**Finding the share of In replaced by Ga that gives In4AsP3 (Amm2) a desired band gap**

At which share of In replaced by Ga does the band gap of In4AsP3 (Amm2) come to 1.506 eV, within a tolerance of 0.060 eV? To answer this, a series of PBE0@PBE calculations was run in GPAW. The crystal structures used in these calculations had previously been relaxed with PBE. Calculations are available only at 0, 50, 75 and 100 %, so the answer can be given only in terms of these settings.

The search begins at 50 %, where the calculation yields 1.830 eV. Since the result is too high and the direction of change is not yet known, a second run is carried out at 75 %, which yields 1.843 eV. The change took the result further from the target, so the next calculation is made on the other side, at 0 %, and returns 1.477 eV. The result is thus within the tolerance, which concludes the search after three runs. Between the runs already made, the value of exactly 1.506 eV would be reached at roughly 4.1 %, according to an interpolation.